### Mean nearest-neighbour distance of MnCoP (P-62m) as a function of share of Mn replaced by Fe

Using UPET 0.3.1 with PET-OMat-S, we search for the share of Mn replaced by Fe that brings the mean nearest-neighbour distance of MnCoP (P-62m) to 2.242 Å within 0.003 Å. The accessible settings are restricted to 0, 33.3, 66.7 and 100 %.

We begin at 100 % and obtain 2.212 Å.

The opening run at an extreme setting came out too low, which leaves settings on one side only. At 33.3 %, the value is 2.241 Å. This satisfies the tolerance, and the search is complete after two runs.